Setting the volume per atom of AlGa2SbAs2 (I-4m2) by biaxial strain in the (001) plane

For AlGa2SbAs2 (I-4m2), which biaxial strain in the (001) plane gives a volume per atom of 25.85 Å³ within 0.02 Å³? Calculations with PBE in GPAW answer this. The calculations cover -0.5, 0, +0.5 and +1 %. No other settings are available.

At 0 %, the first calculation gives 25.73 Å³.

It is known that stretching a crystal usually gives it more volume. The value is too low, so +0.5 % is the next setting. It gives 25.86 Å³.

The result is close enough to 25.85 Å³. The search ends here, after two runs.

An exact 25.85 Å³ would fall near +0.462 %, interpolated between runs.